### Finding the pressure that gives CsKCl2 (R-3m) a wanted density

For CsKCl2 (R-3m), the density is to be brought to 3.52 g/cm³, within 0.04 g/cm³, by choosing the pressure. Calculations with PBEsol in VASP at different settings settle the question. Here the available settings are 0, 2, 4 and 6 GPa, and results exist for no others.

Starting at 0 GPa, the result is 2.84 g/cm³. The result up to now is too low. It is known that pressure raises the density, so the setting should be changed in that sense, and we therefore try 4 GPa, obtaining 3.35 g/cm³. A linear estimate based on the last two runs gives about 5.3 GPa. The nearest possible setting, 6 GPa, yields 3.54 g/cm³. Since this lies within the tolerance of the target value, we stop here, having made three runs in total.